# Looking through crystals of space group Fm-3m for the right maximum zone-centre phonon frequency without LO shift

Which of these 11 crystals of space group Fm-3m has a maximum zone-centre phonon frequency without LO shift of 457.1 cm⁻¹, within 20.0 cm⁻¹? I calculated the maximum zone-centre phonon frequency without LO shift one candidate at a time with PBEsol in the unnamed code. The table lists the volume per atom of each candidate, known from previous calculations.

\begin{tabular}{lr}
\hline
candidate & volume per atom (Å³) \\
\hline
HfTiPb2O6 & 13.0 \\
CuAu7 & 16.4 \\
Rb2SnCl6 & 28.6 \\
Nb3Mo & 16.8 \\
Sr2TaAlO6 & 11.7 \\
Al7Ag & 16.2 \\
BaCaTi2O6 & 12.0 \\
Sc6Al2O & 18.6 \\
Sr2HfSnO6 & 13.6 \\
Cs2LiYCl6 & 27.8 \\
K2OsBr6 & 29.5 \\
\hline
\end{tabular}

The choice leans on earlier results for crystals of space group Fm-3m, where a larger volume per atom has mostly meant a lower maximum zone-centre phonon frequency without LO shift. I started with K2OsBr6, which gives a maximum zone-centre phonon frequency without LO shift of 225.7 cm⁻¹. That's too low, so next is a crystal with a smaller volume per atom: Cs2LiYCl6, at 27.8 Å³. It gives 281.3 cm⁻¹. The result is below the target, so the next candidate should have a smaller volume per atom. Sc6Al2O has 18.6 Å³ and comes out at 456.3 cm⁻¹. Sc6Al2O meets the target of 457.1 cm⁻¹ with 456.3 cm⁻¹, after three runs.